How I found the biaxial strain in the (111) plane for a chosen volume per atom in Li3ClO (Pm-3m)

I wanted to find the biaxial strain in the (111) plane at which Li3ClO (Pm-3m) has a volume per atom of 11.985 Å³, give or take 0.030 Å³, and used r2SCAN in GPAW 26.7.0 to get there. The only settings I can do runs at are 0, +0.75, +1.5 and +2.25 %.

My first run was at 0 %, which gives 11.651 Å³.

So far the value is too low. We know that stretching a crystal usually gives it more volume, so the next setting I tried was +1.5 %. It gave 11.931 Å³.

The change was in the right direction, just too small, so the next run was at +2.25 %, which gives 12.075 Å³.

I ended up bracketing 11.985 Å³ between +1.5 % and +2.25 %. These are adjacent settings and neither gets within the tolerance. Of the two, +1.5 % comes closest at 11.931 Å³, and linear interpolation puts the target at about +1.78 %.